Finding the pressure that gives ZrO2 (fluorite) a desired volume per atom

Using VASP with r2SCAN+rVV10, we looked for the pressure at which ZrO2 (fluorite) attains a volume per atom of 10.925 Å³, accepting results within 0.020 Å³. Runs are available at 0, 3, 6 and 9 GPa and at no other settings.

A first run at 6 GPa returns 10.697 Å³. The value so far is too low. Since pressure lowers the volume per atom, the next run moved to 3 GPa, which gave 10.812 Å³. Following a straight line through the two most recent runs, we expect the target around 0.1 GPa. At 0 GPa, the nearest available setting, we obtain 10.934 Å³. That result lies within the tolerance, and no further runs were needed. The search took three runs in total.

For reference, every run discussed so far is collected below in the order it was made.

```
pressure (GPa)  volume per atom (Å³)
6                             10.697
3                             10.812
0                             10.934
```